For 10 crystals of space group Pc, the question is which one has a minimum direct gap of 2.135 eV within 0.100 eV. Runs use HSE06 with VASP, one crystal at a time. Before these calculations, all structures had been relaxed with PBEsol. Known values of mean atomic mass for all candidates:

\begin{tabular}{lr}
\hline
candidate & mean atomic mass (u) \\
\hline
CaZrHg2S4 & 82.59 \\
CaZrCu2S4 & 48.33 \\
Na2CaZrS4 & 38.19 \\
CaZrAu2S4 & 81.69 \\
Ag2HgSiO4 & 63.55 \\
CaLi2ZrS4 & 34.18 \\
ZrSnO4 & 45.66 \\
NaAgI2O6 & 48.07 \\
MgZnSi2N4 & 25.24 \\
PdPtBr4 & 103.52 \\
\hline
\end{tabular}

Among crystals of space group Pc, a higher mean atomic mass has mostly gone with a smaller minimum direct gap in earlier results. The choice of the next candidate relies on this, within crystals of space group Pc only. First candidate: NaAgI2O6, giving 3.532 eV. Too high: the search moves to a higher mean atomic mass, choosing CaZrAu2S4 (81.69 u). The result is 2.141 eV. This crystal is the one sought, and the search ends after two runs.